Calculations with LDA, done in VASP, are used to find the pressure at which the density of K3ICl2 (P-6m2) comes to 3.243 g/cm³, within a tolerance of 0.030 g/cm³. For reference, the available settings are 0, 2, 4, 6 and 8 GPa, and no others.

We begin at 8 GPa, which gives 3.443 g/cm³. The value so far is too high. Since pressure raises the density, the next run moves to 6 GPa, which gives 3.307 g/cm³. That was a step in the right direction, though too short. At 4 GPa, further along, the result is 3.152 g/cm³. The search stops here with no setting found. The target of 3.243 g/cm³ falls between the results for the neighbouring settings 4 GPa and 6 GPa, but both miss the tolerance. The closest result is 3.307 g/cm³, for 6 GPa. Between them, a straight line reaches the target at about 5.2 GPa.